Screening crystals of space group P31m for a given maximum zone-centre phonon frequency without LO shift

The goal is a crystal with a maximum zone-centre phonon frequency without LO shift of 433.7 cm⁻¹. A deviation of up to 20.0 cm⁻¹ is accepted. There are 15 crystals of space group P31m to choose from. We calculate them one by one with MACE-MPA-0 in MACE 0.3.16. For all candidates, the mean atomic mass is known in advance. It is given below.

```
candidate      mean atomic mass (u)
Zr2HfSi3C6                       43
Ti5SiC6                          28
NbAlN                            45
In6As3P2N                        82
YSc3Ga3In2As9                    74
Al2Ga3InP3N3                     43
Cd2BiTe6N                       121
Na2SO                            24
Mg3Si2GeP6                       32
GeSn6C5                          70
MgZn5O6                          37
Zn6Te5O                          87
Mg3Si2GeN6                       24
NiBi2                           159
GePb6C5                         115
```

Earlier results for crystals of space group P31m show that those with a higher mean atomic mass mostly have a lower maximum zone-centre phonon frequency without LO shift. This guides the choice of candidate. For Al2Ga3InP3N3, the first candidate, the maximum zone-centre phonon frequency without LO shift is 465.0 cm⁻¹. The value exceeds the target. A higher mean atomic mass is called for. GeSn6C5 has 70 u and gives 485.6 cm⁻¹. For GeSn6C5, the value moved away from the target, contrary to the rule of thumb. The mean atomic mass alone does not decide the result. We continue. Since the result is too high, In6As3P2N comes next. Its mean atomic mass of 82 u is higher. The calculation gives 425.6 cm⁻¹. This meets the target of 433.7 cm⁻¹, so the search ends here.